Goal: find the share of Sb replaced by As that gives Al2GaInSb4 (Pm) a lattice parameter b of 4.24 Å, to within 0.02 Å. Each run is a PET-OMat-S calculation in UPET 0.3.1. Calculations exist for 0, 25, 50 and 75 % and for no other settings.

First run: 75 %, giving 4.20 Å. After a first run at the end of the range that came out too low, only one direction is left. 25 % gives 4.40 Å. Between 25 % and 75 % the value crosses the target. The next run, at 50 %, gives 4.31 Å. Between 50 % and 75 % there is no further setting to try. Their results enclose the target of 4.24 Å, yet neither meets the tolerance. The best is 75 %, at 4.20 Å. A linear estimate puts the target at about 66 %.